The question is which of 9 crystals of four elements has a longitudinal speed of sound of 4.39 km/s, within 0.10 km/s. The longitudinal speed of sound is calculated one candidate at a time with PET-OMat-S in UPET 0.3.1. Earlier calculations give the volume per atom for every candidate. The following table lists them.

```
candidate   structure  volume per atom (Å³)
MnCoNiPt         Pmmm                  12.5
Hf3VWC5           R3m                  11.3
TiTa2VO8         P2/m                  11.7
CsRbCd2Br6      Fm-3m                  35.2
BaZrFe2O6      P4/mmm                  12.1
Al4NiIrRu2       R-3m                  13.2
Ta2CrCN2        P-6m2                  10.3
CaLaSn5Pb        Pmmm                  28.1
CoNi2RhRu          Cm                  12.1
```

For crystals of four elements, earlier results link the volume per atom and the longitudinal speed of sound. Where the volume per atom is larger, the longitudinal speed of sound is mostly lower. This guides the selection.

1. We start with Hf3VWC5. The calculation gives 6.44 km/s.
2. The target is lower than this result. A candidate with a larger volume per atom is therefore chosen. CaLaSn5Pb, at 28.1 Å³, gives 3.13 km/s.
3. The target is higher than this result. A candidate with a smaller volume per atom is therefore chosen. Al4NiIrRu2, at 13.2 Å³, gives 6.29 km/s.

After three runs, the screening stops without a suitable crystal. The wanted volume per atom should lie between 13.2 Å³ and 28.1 Å³, given the results and the rule that guided the search. No candidate left to try falls inside this window. The nearest value came from CaLaSn5Pb, with 3.13 km/s.